This search goes through 12 point defects in crystals that contain iodine to find one whose defect formation energy is 0.61 eV, within 0.10 eV. Candidates are run one at a time with PBE in the unnamed code.

Earlier calculations give the maximum shift of a host atom of each candidate, listed in the table below.

| candidate | crystal structure | defect | max. shift of a host atom (Å) |
|---|---|---|---|
| Sn6As3I2Cl | C2/m | I-on-As antisite (site 2 of 2), cell of 36 atoms | 0.51 |
| TlI | I4/mmm | I interstitial, +1% biaxial strain in the (001) plane, cell of 33 atoms | 0.60 |
| Hg2AsI | R3m | Hg-on-I antisite, cell of 28 atoms | 0.25 |
| Hf2Si2PI | P4mm | P vacancy, cell of 23 atoms | 0.15 |
| Cs3La3Si2I4 | Cc | I vacancy (site 2 of 4), cell of 23 atoms | 0.26 |
| MgCdPI | P3m1 | P-on-I antisite, −1% biaxial strain in the (0001) plane, cell of 36 atoms | 1.20 |
| Ag3IBr2 | P-3m1 | I vacancy, cell of 23 atoms | 0.45 |
| NaLiI6O16 | P-4 | O vacancy (site 4 of 4), cell of 23 atoms | 0.79 |
| CuAg3I4 | P-43m | O interstitial, cell of 33 atoms | 0.74 |
| Cs2SnI6 | Fm-3m | Cs interstitial, cell of 37 atoms | 1.92 |
| K2MnPI | Ima2 | P-on-Mn antisite, cell of 30 atoms | 0.62 |
| CsCu2I3 | Cmcm | Cs interstitial, cell of 25 atoms | 1.34 |

The search is guided by a trend seen in earlier results for point defects in crystals that contain iodine. Those with a larger maximum shift of a host atom mostly have a lower defect formation energy. Our first calculation, for the P-on-Mn antisite in K2MnPI, gives a defect formation energy of -0.26 eV. Since the value is too low, we pick the I vacancy in Cs3La3Si2I4, whose maximum shift of a host atom is smaller at 0.26 Å. The calculation gives 3.52 eV. Drawing a straight line through the last two results, we expect the target near a maximum shift of a host atom of 0.54 Å. The closest remaining candidate is the I-on-As antisite in Sn6As3I2Cl at 0.51 Å, which gives 0.45 eV. The linear estimate from the last two results is a maximum shift of a host atom of about 0.50 Å. We take the I vacancy in Ag3IBr2, the nearest candidate left with 0.45 Å, and obtain 2.20 eV. At this point the search has run out of useful candidates. Based on what we have computed and on the rule we followed, the wanted crystal should have its maximum shift of a host atom somewhere between 0.45 Å and 0.51 Å. None of the remaining candidates does. The closest we came was the I-on-As antisite in Sn6As3I2Cl, with 0.45 eV.